At which thickness of a film with (11-20) faces does the ionisation energy of AlInSbAs (P3m1) reach 5.209 eV, within 0.030 eV? We answer this with calculations using HSE06 in the unnamed plane-wave code. Runs are available at 4.3, 8.6, 13 and 17.3 Å and at no other settings.

The first run, at 4.3 Å, gives 5.739 eV. The value from the first run, made at the end of the range, is too high. The remaining settings all lie on one side, so 13 Å comes next. It yields 5.286 eV.

We are closer but not there yet. A run further on, at 17.3 Å, gives 5.199 eV. This is close enough: 17.3 Å gives 5.199 eV, so the target of 5.209 eV is met after three runs.